Among 10 crystals that contain gallium, a crystal is sought whose elastic constant C33 equals 32.1 GPa to within 8.0 GPa. Candidates are calculated one after the other with SevenNet-l3i5 in SevenNet 0.13.0. For each candidate, the mean nearest-neighbour distance has been obtained in earlier calculations. These values are as follows.

```
candidate   structure  mean nearest-neighbour distance (Å)
GaCuO2           P3m1                                1.908
Zn3Ga2O6          R3m                                1.980
Al3GaO6           R-3                                1.878
AlGa2As3        I-4m2                                2.488
Ga4C             R-3m                                2.082
MgGaInS4          R3m                                2.469
AlGaInN3         I4mm                                2.028
AlGaIn2N4        P3m1                                1.996
ScGa2InSe6      P-3m1                                2.589
Ba2GaSbO6      P4/mmm                                2.170
```

Within crystals that contain gallium, earlier results show a lower elastic constant C33 mostly accompanying a larger mean nearest-neighbour distance, which guides the selection.

1. The first crystal calculated is Ba2GaSbO6, with the result 153.5 GPa.
2. The result lies above the target. Moving to a larger mean nearest-neighbour distance, the next candidate is AlGa2As3, at 2.488 Å, and it gives 88.7 GPa.
3. This is too high, so a crystal with a larger mean nearest-neighbour distance is taken next: ScGa2InSe6, whose mean nearest-neighbour distance is 2.589 Å. It gives 27.6 GPa.

Having reached the target after three runs, the search ends with this crystal.